**Finding the biaxial strain in the (0001) plane that gives WC (WC type) a chosen minimum optical phonon frequency**

For WC (WC type), which biaxial strain in the (0001) plane gives a minimum optical phonon frequency of 575.68 cm⁻¹, within 0.80 cm⁻¹? We answer this with calculations in VASP, using PBE. Runs are possible at -1, -0.5, 0 and +0.5 % and at no other settings.

At 0 %, the starting point, the result is 565.15 cm⁻¹. The result falls short of the target, but it does not tell us which way to go. A second run at +0.5 % gives 558.78 cm⁻¹. The last two points, joined by a straight line, reach the target at about -0.83 %. The closest available setting, -1 %, gives 575.47 cm⁻¹. This is within the tolerance of the target, and the search is complete.